**Selecting a crystal from crystals of four elements by its density**

Which of 9 crystals of four elements has a density of 10.826 g/cm³, within 0.300 g/cm³? The density is calculated for one candidate at a time with PET-OMAD-S in UPET.

The search is guided by the mean atomic mass, which is known for each candidate and listed here.

```
candidate	structure	mean atomic mass (u)
Al2In2Sb3P	P3m1	85.0
SrCaMg4Sb4	C2/m	71.2
LiGaInPt	F-43m	96.6
GaIn3As3N	Pmm2	81.6
Ca2TiSiO6	Fm-3m	25.2
ZrAlWC	P-6m2	78.5
Si5Ge5PbC	Cm	60.2
Ta6AlSnC4	P-6m2	106.6
Ti3Ir3Si2Ge	P-6	94.3
```

Previous results for crystals of four elements point to a common trend, in which candidates with a higher mean atomic mass mostly have a higher density. This trend is used to pick the next candidate.

The search begins with Si5Ge5PbC, which gives 4.875 g/cm³.

To bring the value up, the next candidate should have a higher mean atomic mass. The choice is Ta6AlSnC4, at 106.6 u, which gives 13.163 g/cm³.

From the last two points, a straight line predicts a mean atomic mass of roughly 93.5 u. The nearest remaining crystal is Ti3Ir3Si2Ge, with 94.3 u. It yields 10.844 g/cm³.

With this result inside the tolerance, the crystal is identified, and the workflow stops after three runs.